# Selecting from crystals that contain silicon by effective hole mass

Our task is to find, among 9 crystals that contain silicon, a crystal with an effective hole mass of 0.25 mₑ, within 0.04 mₑ. Each candidate is calculated in turn with r2SCAN, using the unnamed code. Earlier calculations provide the band gap for each of the candidates, and we collect these values in the table that follows.

```
candidate	structure	band gap (eV)
Si9Ge2Sn	Fmm2	0.4
SnSiO4	I4_1md	3.3
MgCdSi2P4	I-4	1.7
Sr3Si2Sb4	C2/c	0.8
Li2HgSiSe4	Aem2	2.1
TiSiC2	P6_3mc	1.2
TiSiO4	P-3m1	3.8
SiGe3Sn2N8	Cm	1.6
HfSiGeSnO8	Cmm2	2.9
```

Within crystals that contain silicon, earlier results show that a larger effective hole mass is mostly found together with a larger band gap, and we let this guide the choice.

For the first candidate, SnSiO4, the effective hole mass comes to 1.42 mₑ. This is too high, so a crystal with a smaller band gap is chosen next: Sr3Si2Sb4, with a band gap of 0.8 eV. It gives 0.33 mₑ. By a linear estimate from the last two results, the target should lie at a band gap of about 0.6 eV. The candidate left that comes nearest is Si9Ge2Sn, with 0.4 eV, and its result is 0.24 mₑ. That falls within the tolerance, so the search ends here with this crystal after three runs.